Tuning the density of Si7Sn (P3m1) by biaxial strain in the (0001) plane

This entry determines the biaxial strain in the (0001) plane at which the density of Si7Sn (P3m1) reaches 2.912 g/cm³, within 0.009 g/cm³, using PBEsol calculations in CP2K 2026.2. Of all possible settings, only -1, 0, +1 and +2 % are covered by calculations.

A first calculation at 0 % returns 2.985 g/cm³. So far the result is too high, and stretching a crystal usually lowers its density. The search therefore moves to +1 %, which gives 2.937 g/cm³.

The last step went the right way but not far enough, so the next run goes further, to +2 %. It gives 2.890 g/cm³. The search ends without a match. The target of 2.912 g/cm³ falls between the results for +1 % and +2 %, two neighbouring settings, and neither is within the tolerance. +2 % is closer, with 2.890 g/cm³, and a straight line between the results meets the target at about +1.5 %.

The runs described above are listed below in the order in which they were made.

```
strain (%)  density (g/cm³)
0                     2.985
1                     2.937
2                     2.890
```